Search over share of Y replaced by Zr for a target lattice parameter a in YB2 (P6/mmm)

Calculations with PET-OMAD-S in UPET are used to find the share of Y replaced by Zr at which the lattice parameter a of YB2 (P6/mmm) equals 3.181 Å to within 0.006 Å. The search is confined to 0, 25, 50, 75 and 100 %, since runs are possible at these settings only.

The first run, at 100 %, gives 3.156 Å. With 50 %, the next run gives 3.223 Å. This follows from the first run, which used the outermost setting and returned a value that was too low, so only one side of the range was left to search.

Fitting a straight line to the last two results puts the target near 81 %. A run at 75 %, the nearest available setting, yields 3.184 Å. 75 % gives 3.184 Å, which is within tolerance. The search is complete after three runs.